A search over crystals that contain lead for a chosen value of shear modulus

Our task is to find, among 11 crystals that contain lead, a crystal whose shear modulus is 11 GPa, within 1 GPa. Each candidate is calculated in turn with PET-OMat-S, using UPET 0.3.1.

For each candidate, the table lists the mean nearest-neighbour distance from earlier calculations.

| candidate | mean nearest-neighbour distance (Å) |
|---|---|
| Si3Ge5Pb3C (P3m1) | 2.432 |
| Cs2CdPbBr5Cl (P4/mmm) | 3.065 |
| VCo2Pb (Heusler) | 2.657 |
| SiSn2Pb (Cm) | 2.718 |
| Ge2SnPbAs2P2 (Cm) | 2.575 |
| Ta6GaPb (Pm-3) | 2.686 |
| SiGe3Sn6Pb2 (C2) | 2.717 |
| GePb2 (P-3m1) | 2.781 |
| Ge2Pb5C3 (Imm2) | 2.426 |
| Si5PbC6 (P3m1) | 1.912 |
| CdCu2PbTe4 (I-42m) | 2.678 |

We let earlier results for crystals that contain lead guide the choice. In those, a larger mean nearest-neighbour distance mostly came with a lower shear modulus.

Starting with Si3Ge5Pb3C, we obtain 27 GPa. This is too high, so we turn to a crystal with a larger mean nearest-neighbour distance: Ge2SnPbAs2P2, whose mean nearest-neighbour distance is 2.575 Å. It gives 21 GPa. By a straight-line estimate, we want a mean nearest-neighbour distance of about 2.813 Å. The remaining candidate closest to this is GePb2, at 2.781 Å, and it gives 11 GPa. This crystal meets the requirement, which completes the search.